# Progress report: searching crystals that contain silicon for a chosen volume per atom

The question is which of 12 crystals that contain silicon has a volume per atom of 15.767 Å³, within 0.200 Å³. We calculate the volume per atom with PBEsol in Quantum ESPRESSO, one candidate at a time.

To guide the choice, the table gives the mean atomic mass of every candidate, which we already have.

| candidate | structure | mean atomic mass (u) |
|---|---|---|
| HfSi4PbN8 | R3m | 43.58 |
| TiSiC | I-4m2 | 29.32 |
| TaSiAs | P4/nmm | 94.65 |
| Si3Ge2C5 | R3m | 28.96 |
| ZrSiSe4 | P-4m2 | 72.53 |
| RuSi | NiAs type | 64.58 |
| VSi2 | I4/mmm | 35.70 |
| Y2HfSiO7 | Cm | 45.13 |
| Zn4SiGe2SnN8 | P1 | 41.60 |
| TiNbW2Si4 | Pmm2 | 77.60 |
| TiNiSi | half-Heusler | 44.88 |
| ZrHfPd2Si4 | Pm | 74.36 |

We let earlier results guide the search. For crystals that contain silicon, those with a higher mean atomic mass have mostly shown a larger volume per atom. A first run for Si3Ge2C5 yields 10.939 Å³. Too low. We therefore moved to a higher mean atomic mass and took RuSi, with 64.58 u. It yields 13.934 Å³. The target lies higher, so we went to a crystal with a higher mean atomic mass: TiNbW2Si4, at 77.60 u, which gives 14.692 Å³. This falls short of the target. A candidate with a higher mean atomic mass is needed, and TaSiAs, with a mean atomic mass of 94.65 u, gives 15.841 Å³. The result lies close enough to 15.767 Å³, which makes this crystal the one we wanted. The search ended after four runs.